The task is to find the biaxial strain in the (001) plane that brings the maximum atomic spin moment of CrGa4 (C2/m) to 2.489 μB, within 0.020 μB. Each run is a calculation with PBE in GPAW. The allowed settings are -2, -1, 0, +1 and +2 %, and no others.

The first run is at 0 %. It gives 2.404 μB.
The result is below the target. To learn which way the value moves, we run at +2 %. This gives 2.587 μB.
A straight line through the last two runs reaches the target at about +0.9 %. The nearest available setting is +1 %. It gives 2.492 μB.
The value matches the target within the tolerance. The search is complete after three runs.